For Si (Cmcm), we search for the biaxial strain in the (100) plane that gives a volume per atom of 21.20 Å³ within 0.10 Å³. The runs use PBEsol in GPAW 26.7.0. Calculations are available only at -3, -1.5, 0, +1.5 and +3 %.

A first run at 0 % yields 21.65 Å³. So far the value is too high. The next setting is -1.5 %, chosen because stretching a crystal usually gives it more volume. It gives 21.18 Å³. It matches the target of 21.20 Å³ within the tolerance. No further runs are needed. An interpolation between the runs places exactly 21.20 Å³ at about -1.44 %.